# Finding a crystal with a given Debye temperature among crystals of three elements

The aim is to find, among 12 crystals of three elements, one with a Debye temperature of 547 K, within a tolerance of 20 K. The calculations use PET-OMat-S in UPET and are done one candidate at a time.

Earlier calculations provide the mean nearest-neighbour distance for all candidates. They are collected here.

| candidate | structure | mean nearest-neighbour distance (Å) |
|---|---|---|
| MgGeO3 | R-3 | 1.920 |
| Ni3Ru2Si10 | Immm | 2.368 |
| CoNiRu2 | R-3m | 2.574 |
| Sr2SbCl | P3m1 | 3.079 |
| CuAgSn | half-Heusler | 2.681 |
| AgAuSn2 | P-3m1 | 2.834 |
| TaIrGe | half-Heusler | 2.609 |
| Ni2Ir3Si10 | I4/mmm | 2.403 |
| HfPdGe | half-Heusler | 2.658 |
| Al3FeNi4 | Cmmm | 2.479 |
| V6PtSi | Pm-3 | 2.422 |
| MoGeO5 | Pmn2_1 | 1.839 |

The choice is guided by what earlier results show for crystals of three elements: where the mean nearest-neighbour distance is larger, the Debye temperature is mostly lower.

1. Starting with HfPdGe, we obtain 284 K.
2. Since the value falls short of the target, Ni3Ru2Si10 was taken next because of its smaller mean nearest-neighbour distance of 2.368 Å. The result is 388 K.
3. A straight line through the two latest results meets the target at a mean nearest-neighbour distance of about 1.925 Å, so the next candidate is MgGeO3, at 1.920 Å. It yields 668 K.

The search ends here without a match. Judging by the results so far and the rule that guided the search, the crystal we are looking for should have a mean nearest-neighbour distance between 1.920 Å and 2.368 Å, but none of the candidates not yet computed falls in that range. The closest result came from MgGeO3, at 668 K.